Controlling the minimum direct gap of GaInSbP (P3m1) through the pressure

The question is at which pressure the minimum direct gap of GaInSbP (P3m1) reaches 0.26 eV, within 0.01 eV. Calculations with SCAN in VASP 6.6.1 provide the answer. Before the calculations, the structures were relaxed with PBEsol. Calculations are available only at 0, 1.5, 3 and 6 GPa, so the search is confined to these settings.

Starting at 0 GPa, the calculation gives 0.17 eV. With the first run placed at one end of the range of settings and its result too low, the remaining candidates all lay on one side, and the following run, at 1.5 GPa, gave 0.27 eV. This is close enough to the target of 0.26 eV, and the search ended after two runs.